## Finding the right work function among films that contain titanium

We looked among 15 films that contain titanium for one whose work function came to 4.00 eV, within 0.05 eV, calculating one candidate after another with PBEsol in Quantum ESPRESSO 7.5. Below are the candidates together with their mean nearest-neighbour distance, as found in earlier calculations.

| candidate | crystal structure | film | mean nearest-neighbour distance (Å) |
|---|---|---|---|
| Ti2CuAu(110) | P4mm | 4.5 Å | 2.5387 |
| TiOs(110) | CsCl type | 8.7 Å | 2.5885 |
| TiWSi2(100) | Imm2 | 7.7 Å | 2.5127 |
| Ti3CN2(10-10) | P-3m1 | 7.8 Å | 1.9710 |
| TiSi2(001) | Fddd | 8.5 Å | 2.4986 |
| HfTi4N5(001) | Immm | 7.6 Å | 2.0163 |
| TiAlN2(11-20) | R-3m | 8.7 Å | 1.9927 |
| LiTiO2(001) | – | 8 Å, Ti at the surface | 1.9991 |
| HfTiN2(11-20) | P-6m2 | 9.1 Å | 2.0789 |
| TiNbC2(11-20) | R-3m | 4.6 Å | 2.1300 |
| HfTi2CN2(110) | I4/mmm | 8.8 Å | 2.0691 |
| TiZn3(111) | Cu3Au type | 8.9 Å | 2.6122 |
| Zr2Ti2CrN5(010) | Immm | 8.7 Å | 2.0915 |
| ZrTiSiGe(010) | P2_1/m | 7.4 Å | 2.5434 |
| TiMoN(110) | I4_1md | 5.9 Å | 1.9614 |

Among films that contain titanium, a larger mean nearest-neighbour distance had mostly gone together with a larger work function in earlier results. The search made use of this. The calculation for TiAlN2(11-20), the first candidate, gave 3.91 eV. The value was too low, pointing to a larger mean nearest-neighbour distance. The next candidate, HfTi4N5(001) with 2.0163 Å, gave 3.10 eV. The result for HfTi4N5(001) moved away from the target, against the rule of thumb, so the mean nearest-neighbour distance was not all that counted. The search went on. Since the value was below the target, TiSi2(001) was tried next, with a larger mean nearest-neighbour distance of 2.4986 Å. The result was 3.78 eV. Too low, and the search moved to a larger mean nearest-neighbour distance, choosing TiOs(110) (2.5885 Å), which gave 4.78 eV. A straight line through the last two results put the target at a mean nearest-neighbour distance of about 2.5184 Å. Of the remaining candidates, TiWSi2(100) came nearest, with 2.5127 Å, and it gave 4.00 eV. The calculation for TiWSi2(100) gave 4.00 eV, within the tolerance, so the search ended there after five runs.